Finding the thickness of a hydrogen-capped film with (11-20) faces that gives Si3Ge (R3m) a target electron affinity

Using PBEsol in the unnamed plane-wave code, the thickness of a hydrogen-capped film with (11-20) faces was adjusted from run to run to bring the electron affinity of Si3Ge (R3m) to 3.65 eV, within 0.02 eV. The available settings are limited to 5.8, 7.8, 9.7 and 11.6 Å.

A first calculation at 5.8 Å returns 3.37 eV. An undershoot at the very first run, which used the outermost setting, leaves a single direction open. Moving one step in that direction, to 7.8 Å, gives 3.54 eV. The last step went in the right direction but not far enough, so the next run is at 9.7 Å, further on. It gives 3.65 eV. As this is close enough to the target of 3.65 eV, no further runs were needed.